We searched for the share of Hf replaced by Ti that brings the mean nearest-neighbour distance of HfSe2 (CdI2 type) to 2.59 Å within 0.01 Å, using r2SCAN+D3(BJ) in GPAW. The calculations are limited to 0, 25, 50, 75 and 100 %.

Starting at 100 %, we obtain 2.55 Å. Since the first run was already at an end of the range and came out too low, all remaining settings lie on one side. 50 % is next and gives 2.59 Å. This lies close enough to the target of 2.59 Å, and the search is complete after two runs.